# How the share of In replaced by Al sets the band gap of GaIn3O6 (R3)

To find the share of In replaced by Al for which the band gap of GaIn3O6 (R3) equals 2.960 eV within 0.200 eV, we run a series of PBEsol calculations in VASP. Runs are only possible at the following settings: 0, 33.3, 66.7 and 100 %.

The first run, at 33.3 %, gives 2.117 eV.
Since the result is too low and the direction is not yet known, a second run at 0 % is needed. It yields 1.318 eV.
A straight line through the last two runs reaches the target at about 68 %. The nearest available setting is 66.7 %, which gives 3.042 eV.
This is close enough to the target of 2.960 eV, within the tolerance, and the search ends after three runs.

The runs discussed so far are gathered below, listed in the sequence in which they were done.

```
share replaced (%)	band gap (eV)
33.3	2.117
0	1.318
66.7	3.042
```